The aim was to find the biaxial strain in the (001) plane for which the density of TaCo3Ni3Mo (Pm) equals 11.222 g/cm³ within 0.010 g/cm³. All runs used PET-OMat-S in UPET 0.3.1. Calculations are available only at the following settings: -2.25, -1.5, -0.75 and 0 %.

An initial calculation at 0 % yields 11.019 g/cm³.
It is known that stretching a crystal usually lowers its density. As the value so far was too low, the search moved to -0.75 %, where the result was 11.121 g/cm³.
The straight line through the last two points meets the target at roughly -1.49 %. We therefore ran -1.5 %, the nearest available setting, and obtained 11.222 g/cm³.
The tolerance is thus satisfied, and the search terminates after three runs.

The following table gathers the runs described above, arranged in the order in which they were made.

```
strain (%),density (g/cm³)
0,11.019
-0.75,11.121
-1.5,11.222
```